## Reaching a set volume per atom in YScGaAu (P-43m) by changing the pressure

For YScGaAu (P-43m), which pressure brings the volume per atom to 19.88 Å³, within 0.06 Å³? We calculate it with PBEsol, using VASP. The settings we can actually compute are 0, 1.5, 3 and 6 GPa, and no others.

We start at 0 GPa and get 20.49 Å³. The current value is too high, and pressure lowers the volume per atom. So the next run uses 3 GPa. The result is 19.87 Å³. That lands within the tolerance around the target 19.88 Å³, and we stop.